**Reaching a wanted density in CoNi3Si2Ge2 (P4mm) by adjusting the strain along [001] under uniaxial stress**

The question for CoNi3Si2Ge2 (P4mm) is this: at which strain along [001] under uniaxial stress does its density come to 7.540 g/cm³, within 0.004 g/cm³? Calculations with PBEsol in GPAW 26.7.0 will tell us. In answering this, we are restricted to the settings at which a run can be made, namely -1.6, -0.8, 0, +0.8 and +1.6 %.

Our first run is made at −1.6 % and returns 7.602 g/cm³. We know that stretching a crystal usually lowers its density. With the current value too high, this points us toward −0.8 %, and the run there gives 7.582 g/cm³. A straight line through the last two runs reaches the target at about +0.88 %. The nearest available setting is +0.8 %, which gives 7.538 g/cm³. This meets the target of 7.540 g/cm³ within the tolerance, which brings the search to an end.